Selecting from crystals that contain hafnium by formation energy

We look for a crystal among 11 crystals that contain hafnium with a formation energy of -0.55 eV/atom, to within 0.10 eV/atom. Each candidate is calculated separately, using PBEsol in SIESTA 5.4.2.

We start from the volume per atom of the candidates, taken from earlier calculations and collected in the table below.

| candidate | volume per atom (Å³) |
|---|---|
| Hf2Pd (I4/mmm) | 18.78 |
| HfV3O8 (Pmmm) | 10.42 |
| HfTiSi2 (Pmn2_1) | 15.69 |
| ZrHfV2O8 (C222) | 12.32 |
| HfMoSi2 (Pmm2) | 15.80 |
| Hf2SnPb3O9 (Cm) | 14.08 |
| ZrHfO4 (P-4m2) | 11.01 |
| Hf2TiVO8 (P2) | 12.41 |
| HfTiVN3 (P-3m1) | 9.81 |
| HfSnS4 (P-4m2) | 21.05 |
| Zr2Hf2N3 (R3m) | 13.30 |

In earlier results for crystals that contain hafnium, the formation energy has mostly been higher where the volume per atom is larger, so the volume per atom serves as a guide for picking candidates.

First up is Hf2SnPb3O9, with a result of -2.36 eV/atom.

Too low, so we choose a larger volume per atom. The next candidate is Hf2Pd (18.78 Å³), which gives -0.53 eV/atom.

Since this matches -0.55 eV/atom within the tolerance, the search ends with this crystal.